The question here is at which thickness of a film with (110) faces the density of states near the Fermi level of NbNiSi (half-Heusler) reaches 1.272 states/eV per atom, within 0.040 states/eV per atom. We answer it with LDA calculations in GPAW. Only a fixed set of settings is available for runs, namely 3.9, 5.9, 7.9 and 9.8 Å.

Starting at 5.9 Å, we get 0.583 states/eV per atom. That is too low, and from one run we cannot tell which way to go, so the second run is at 9.8 Å. It gives 0.428 states/eV per atom. That moved away from the target, so we switch to the other side and try 3.9 Å. The result is 1.287 states/eV per atom. With that, the result is inside the tolerance and no further runs are needed.